Which of 13 crystals that contain tin has a Debye temperature of 255.9 K, within 10.0 K? Runs with LDA in CP2K test one candidate at a time.

Earlier calculations give the volume per atom of each candidate. The table lists them.

| candidate | structure | volume per atom (Å³) |
|---|---|---|
| Si5GeSn2 | P-42m | 22.83 |
| Sn4TeSe2S | Pmmm | 26.11 |
| ZrSnO4 | P2_1/c | 11.07 |
| SnPb3Te4 | Cmmm | 31.70 |
| La3Sn | Cu3Au type | 30.24 |
| ZnCdSn2Sb4 | I-4 | 31.61 |
| SnPb3S4 | Cmmm | 24.09 |
| SnPb2TeS2 | C2/m | 26.49 |
| SiSnC2 | P3m1 | 12.61 |
| Si3Ge2Sn | P3m1 | 22.34 |
| Si4GeSn3 | P2 | 24.36 |
| SnS | Pnma | 23.04 |
| Ca6SnBiN2 | Fm-3m | 22.12 |

Guide for the search: in earlier results for crystals that contain tin, the Debye temperature is mostly lower where the volume per atom is larger. The search starts with La3Sn. Result: 201.5 K. Too low. So the next candidate has a smaller volume per atom. This is Sn4TeSe2S, at 26.11 Å³. Result: 237.4 K. A straight line through the last two results puts the target at a volume per atom of about 23.98 Å³. Closest among those left is SnPb3S4 (24.09 Å³), which gives 253.4 K. It meets the target of 255.9 K within the tolerance. The search stops after three runs.